For HfS2 (CdI2 type), we look for the strain along [11-20] under uniaxial stress at which the volume per atom comes to 22.16 Å³, within 0.02 Å³. Each run is a calculation with rev-vdW-DF2 in VASP. Calculations are available only at the following settings: -0.75, 0, +0.75 and +1.5 %.

Our starting point is 0 %, which gives 21.95 Å³. The value so far is too low. Since stretching a crystal usually gives it more volume, the next setting should lie on the side this indicates, so we try +1.5 %. It gives 22.16 Å³. This lies close enough to the target, and we stop here.